Screening crystals that contain silver by static permittivity: a guide for beginners

Our question is which of 10 crystals that contain silver has a static permittivity of 10.44, allowing a tolerance of 0.10. We calculate the static permittivity with r2SCAN+D3(BJ) in the unnamed plane-wave code, one candidate after another. Earlier calculations have already provided the band gap for every candidate, as shown in the table below.

```
candidate      structure  band gap (eV)
Al2GaAg3O6          C2/m            1.7
Al2CuAgS4          I-42m            1.9
AlAgO2              R-3m            1.9
Zn2AlAgS4          I-42m            2.5
Ca2AlAgS4          I-42m            2.5
Mg2AlAgS4          I-42m            3.0
Sc2CuAgS4          I-42m            1.6
BaNaAgSnSe4           C2            1.2
AlGa2Ag3O6          C2/m            1.4
AgCl         zinc blende            1.6
```

Earlier results for crystals that contain silver show that those with a larger band gap mostly have a lower static permittivity, and we can use this to guide our choice.

1. We begin with Ca2AlAgS4, whose static permittivity comes out as 6.97.
2. This is too low, so we next try a crystal with a smaller band gap: AlGa2Ag3O6, whose band gap is 1.4 eV. It gives 10.39.

That is close enough to 10.44, which makes this crystal the one we wanted. We needed two runs to find it.